Among 11 cadmium-doped crystals that contain sulfur, we looked for one with a maximum gap near the Fermi level of 2.575 eV, allowing 0.080 eV, and evaluated the candidates one by one with r2SCAN+D3(BJ) in the unnamed code.

From earlier calculations, the candidates have the following values of change in volume per atom.

```
candidate	crystal structure	defect	change in volume (%)
Al8Se5S3	P3m1	Cd-doped, cell of 48 atoms	0.5
CuBS2	I-42d	Cd-doped, cell of 40 atoms	1.9
Zn2In2S5	R3m	Cd-doped, cell of 36 atoms	1.2
As2S3	P2_1/c	Cd-doped, cell of 40 atoms	-0.5
ZnCu2SiS4	Pmn2_1	Cd-doped, cell of 32 atoms	1.6
ZnS	P6_3mc	Cd-doped, cell of 48 atoms	1.1
InS	Pnnm	Cd-doped, cell of 32 atoms	-3.1
Bi2Sb2Te5S	Cm	Cd-doped, cell of 30 atoms	-1.2
SnS2	P6_3mc	Cd-doped, cell of 54 atoms	-0.4
ZnGa2S4	P-42m	Cd-doped, cell of 28 atoms	2.2
GaS	R-3m	Cd-doped, cell of 28 atoms	0.6
```

Among cadmium-doped crystals that contain sulfur, a larger change in volume per atom has mostly gone with a larger maximum gap near the Fermi level in earlier results, and this guides which candidate to try.

The search began with Cd-doped SnS2, with a result of 1.081 eV.

Too low, so a larger change in volume per atom was needed next. Cd-doped ZnGa2S4, with a change in volume per atom of 2.2 %, yields 2.528 eV.

The target, 2.575 eV, is thus matched within the tolerance, and the search ends with this crystal after two runs.